The volume per atom of Ge (diamond) is to be brought to 24.211 Å³, within 0.020 Å³, by adjusting the biaxial strain in the (001) plane. Each run is a PBE calculation in CP2K. Runs can be performed only at 0, +0.5, +1 and +1.5 %.

Starting at 0 %, one obtains 24.068 Å³.

The last value was too low, and stretching a crystal usually gives it more volume. Accordingly, +0.5 % is tried next and yields 24.219 Å³. The result meets the target within the tolerance, and the search stops here, after two runs.